We determine the share of Cd replaced by Zn at which the shear modulus of CdO (rock salt) reaches 49.76 GPa to within 1.00 GPa, using PBEsol calculations performed with VASP. In the present work, only the settings 0, 25, 50, 75 and 100 % were accessible to calculation.

A first calculation is made at 50 %, giving 54.48 GPa. This value is too high, and since a single run does not indicate the direction of change, a second run is made at 25 %. It gives 51.62 GPa.

A straight line through the last two runs reaches the target at approximately 9 %. The nearest available setting, 0 %, gives 49.10 GPa. With this result inside the tolerance, the search is complete after three runs in total.

The runs described above are listed below in the order in which they were carried out.

```
share replaced (%)	shear modulus (GPa)
50	54.48
25	51.62
0	49.10
```